We searched 14 crystals of space group Pm that contain phosphorus for one with a bulk modulus of 78 GPa (within 2 GPa). Candidates were calculated one after another with MACE-MPA-0 in MACE.

Earlier calculations had given the formation energy for every candidate, as shown in the following table.

```
candidate      formation energy (eV/atom)
Ga3InSbAs2P                        −0.225
Al2GaIn2As2P3                      −0.375
Fe3Ni3AsP2                         −0.390
Al2Ga2SbP3                         −0.418
Al2InBSb2AsP                       −0.006
Al2In2SbAs2P                       −0.290
Ga10SbAsP8                         −0.373
AlGaInP3                           −0.413
GaIn3Sb3P                          −0.127
Al5InP4N2                          −0.601
Ga3InSb3P                          −0.156
Al4Sb2AsP                          −0.326
In6As5P                            −0.243
AlGaIn3As2P3                       −0.299
```

Among crystals of space group Pm that contain phosphorus, a higher formation energy had mostly gone with a lower bulk modulus in earlier results, and we chose candidates accordingly.

The search began with Al5InP4N2. Its bulk modulus was 98 GPa.

Since the result was too high, we chose Al2Ga2SbP3, with a higher formation energy (−0.418 eV/atom). Its result was 78 GPa.

This was the crystal we were looking for, so the search ended after two runs.